Screening crystals of space group I4_1/a that contain oxygen for a wanted density

Target: a density of 5.161 g/cm³, within 0.100 g/cm³, for one of 12 crystals of space group I4_1/a that contain oxygen. Calculations are done one at a time with PET-MAD-S 1.6 in UPET 0.3.1.

The mean atomic mass, already known, is listed for each candidate:

<table>
<tr><th>candidate</th><th>mean atomic mass (u)</th></tr>
<tr><td>CaWO4</td><td>48</td></tr>
<tr><td>ZrGeO4</td><td>38</td></tr>
<tr><td>GeSnO4</td><td>43</td></tr>
<tr><td>Cu2PdO4</td><td>43</td></tr>
<tr><td>WPbO4</td><td>76</td></tr>
<tr><td>SrMoO4</td><td>41</td></tr>
<tr><td>ZrSiO4</td><td>31</td></tr>
<tr><td>HfGeO4</td><td>53</td></tr>
<tr><td>MgMoO4</td><td>31</td></tr>
<tr><td>BaMoO4</td><td>50</td></tr>
<tr><td>CaMoO4</td><td>33</td></tr>
<tr><td>BiVO4</td><td>54</td></tr>
</table>

Earlier results for crystals of space group I4_1/a that contain oxygen show that those with a higher mean atomic mass mostly have a higher density. This guides the choice.

1. Run 1 is Cu2PdO4. Result: 6.849 g/cm³.
2. The result is above target. Next comes ZrSiO4, whose mean atomic mass is lower at 31 u, and it gives 5.153 g/cm³.

This is the crystal that was looked for, so the search stops here.